At which biaxial strain in the (001) plane does the density of LaNbO4 (I4_1/a) come to 5.798 g/cm³, within 0.005 g/cm³? The question was answered with PET-MAD-S 1.6+D3(BJ) calculations carried out in UPET 0.3.1. Runs are available at 0, +0.5, +1 and +1.5 % and at no other settings, which means the setting in question can only be one of these.

At 0 %, the first value obtained is 5.864 g/cm³. It is known that stretching a crystal usually lowers its density. With the current value too high, this pointed the search toward +0.5 %, and the run there gave 5.831 g/cm³. From a straight line through the last two runs, the target should be reached at about +1.00 %. The next run is therefore made at +1 %, the nearest setting available, and gives 5.798 g/cm³. That is close enough to 5.798 g/cm³ to fall within the tolerance, and no further runs were needed.